Crystals that contain rubidium screened by band gap

Starting from 9 crystals that contain rubidium, candidates were calculated one by one with PBEsol in VASP 6.6.1 to find one with a band gap of 7.6 eV, within 0.1 eV. Each candidate's mean atomic mass was known beforehand, as listed here.

```
candidate             mean atomic mass (u)
RbBF4 (Cmcm)                          28.7
Rb3Mo2Cl9 (P6_3/mmc)                  54.8
Rb2KAu3Sb2 (R-3m)                    130.6
CsRbAgBiBr6 (P4mm)                   101.5
Rb5PF2 (P4/mmm)                       62.0
Rb2NiF6 (Fm-3m)                       38.2
RbKInAgCl6 (F-43m)                    56.0
RbBiS2 (R-3m)                         89.6
Rb4Al3GaO8 (P-4m2)                    38.8
```

For crystals that contain rubidium, earlier results indicated that the band gap is mostly smaller where the mean atomic mass is higher. This was used to pick candidates.

RbBiS2 was taken as the first candidate. Its band gap was 1.3 eV. The result was below the target, and the next candidate was chosen with a lower mean atomic mass. This was RbBF4 (28.7 u), which gave 7.6 eV. This crystal satisfied the target within the tolerance, and no further candidates were checked.